The elastic constant C11 of 12 crystals of three elements is calculated one candidate after another with SevenNet-0 in SevenNet 0.13.0, until one is within 8 GPa of 94 GPa.

Earlier calculations provide the volume per atom for all candidates, as listed below.

| candidate | volume per atom (Å³) |
|---|---|
| Pd3RuSi8 (Pm-3m) | 16.00 |
| Cu2AgSn (F-43m) | 16.30 |
| Zr2CN (P4/mmm) | 12.75 |
| Mg3ZnO4 (Pm-3m) | 9.79 |
| Mg4Zn3O7 (R-3m) | 9.88 |
| SmB5P (P4mm) | 11.59 |
| Al3AsN2 (P3m1) | 13.52 |
| Li2SnF6 (P-31m) | 11.35 |
| Nb2V3Mo (R-3m) | 15.68 |
| Hg2TeSe (P4/mmm) | 26.95 |
| Ca3ZnSe4 (Pm-3m) | 24.82 |
| Al4Sb3As (P-43m) | 28.36 |

Among crystals of three elements, a larger volume per atom has mostly gone together with a lower elastic constant C11 in earlier results, and the choice was made accordingly.

1. The first calculation is for Zr2CN and gives 393 GPa.
2. Since the value is too high, the next candidate should have a larger volume per atom. Al4Sb3As (28.36 Å³) is chosen and gives 73 GPa.
3. A straight line through the last two results puts the target at a volume per atom of about 27.34 Å³. Of the crystals left, Hg2TeSe comes nearest, at 26.95 Å³, and gives 70 GPa.
4. Contrary to the rule of thumb, Hg2TeSe gives a value further from the target, so volume per atom is not the only factor. Since the value is too low, the next candidate should have a smaller volume per atom. Ca3ZnSe4 (24.82 Å³) is chosen and gives 95 GPa.

Since the result agrees with 94 GPa, this crystal is the one that was looked for.